## Matching a chosen minimum direct gap within crystals of two elements

Aim: find among 15 crystals of two elements one whose minimum direct gap is 0.86 eV, within 0.20 eV. Candidates are run one by one with RPBE+D3 in GPAW. These runs used structures relaxed previously with PBE.

For guidance, the known mean atomic mass of each candidate:

| candidate | structure | mean atomic mass (u) |
|---|---|---|
| MgS | wurtzite | 28.2 |
| SiO2 | P3_221 | 20.0 |
| ZnTe | zinc blende | 96.5 |
| Si3N4 | P6_3/m | 20.0 |
| Al2S3 | P6_1 | 30.0 |
| ZnS | wurtzite | 48.7 |
| CdTe | zinc blende | 120.0 |
| SiC | zinc blende | 20.0 |
| SiC | P3m1 | 20.0 |
| NaO | P-62m | 19.5 |
| Si3N4 | P31c | 20.0 |
| Al2O3 | C2/m | 20.4 |
| CdS | wurtzite | 72.2 |
| In2O3 | C2/m | 55.5 |
| Ge3N4 | P6_3/m | 39.1 |

As a guide: in earlier results for crystals of two elements, a higher mean atomic mass usually came with a smaller minimum direct gap. A first run on Al2S3 returns a minimum direct gap of 3.37 eV. Above target, hence a candidate with a higher mean atomic mass: CdS, with 72.2 u, giving 1.28 eV. That is too high, so a crystal with a higher mean atomic mass is next: ZnTe, whose mean atomic mass is 96.5 u. It gives 1.24 eV. Since that is too high, CdTe is run next for its higher mean atomic mass (120.0 u). It gives 0.78 eV. That matches the target of 0.86 eV. Search closed after four runs.